Biaxial strain in the (001) plane needed for a chosen maximum zone-centre phonon frequency without LO shift in NbC (rock salt)

We look for the biaxial strain in the (001) plane at which NbC (rock salt) has a maximum zone-centre phonon frequency without LO shift of 623.77 cm⁻¹. A deviation of up to 4.00 cm⁻¹ is accepted. Each run is a PBEsol calculation with VASP. Runs can be done at -2.4, -1.6, -0.8 and 0 % and nowhere else. Any answer has to come from one of these settings.

At 0 %, the first calculation gives 542.20 cm⁻¹. The opening run used one end of the settings. Its value is below what we want. Only the settings on one side can help now. With −1.6 %, the result is 595.28 cm⁻¹. A straight line through the last two runs reaches the target at about −2.46 %. The nearest available setting is −2.4 %, which gives 621.67 cm⁻¹. This matches 623.77 cm⁻¹ within the tolerance. No further runs are needed.